# Matching a target minimum direct gap within crystals that contain selenium

The task is to find, among 10 crystals that contain selenium, one with a minimum direct gap of 1.027 eV ± 0.040 eV. The candidates are calculated one after another with PBEsol in SIESTA.

Earlier calculations give the following values of formation energy for the candidates.

| candidate | structure | formation energy (eV/atom) |
|---|---|---|
| Pb4Te3Se | R-3m | -0.4453 |
| Mg6Cd2Se3S5 | P3m1 | -1.1782 |
| GaAuSiSe4 | I-4 | -0.3205 |
| SrSeO4 | F-43m | -1.2304 |
| Mg4TeSe3 | Pm-3m | -1.1694 |
| Zn4TeSe3 | P-43m | -0.4934 |
| Pb4TeSe3 | Imm2 | -0.3816 |
| Hf2SeN2 | Immm | -1.8872 |
| LiTaSe3 | R3c | -0.7818 |
| Zn4CdSeS4 | R3m | -0.7191 |

For crystals that contain selenium, earlier results suggest that a higher formation energy usually comes with a smaller minimum direct gap, so the choice follows that trend.

1. First, Pb4Te3Se is calculated, with a minimum direct gap of 0.650 eV.
2. Since the value falls short of the target, we turn to a crystal with a lower formation energy, Zn4CdSeS4 (-0.7191 eV/atom). Its result is 1.572 eV.
3. Linear estimate from the last two results: the target should lie at a formation energy near -0.5573 eV/atom. The closest remaining candidate is Zn4TeSe3, with -0.4934 eV/atom. Its result is 1.130 eV.

After three runs, the search stops. The guiding rule, applied to the results so far, calls for a formation energy between -0.4934 eV/atom and -0.4453 eV/atom, and no candidate that remains untried has a formation energy in that interval. The nearest value was found for Zn4TeSe3: 1.130 eV.